Calculations with HSE06@PBE in GPAW 26.7.0 are carried out at several settings of biaxial strain in the (001) plane in order to determine where the band gap of B2PN (Cm) reaches 1.856 eV, within 0.020 eV. The atomic positions and cell parameters were fixed at the result of a preceding relaxation with PBEsol. Calculations are available only at the following settings: -1.5, -0.75, 0, +0.75 and +1.5 %.

The first run, at 0 %, gives 1.637 eV. The result lies below the target. To establish which way the value moves, a further run is made at -0.75 %. It yields 1.518 eV. A straight line through the last two runs reaches the target at about +1.38 %. The nearest available setting is +1.5 %, which gives 1.857 eV. This is sufficiently close to 1.856 eV, and the search concludes at this point.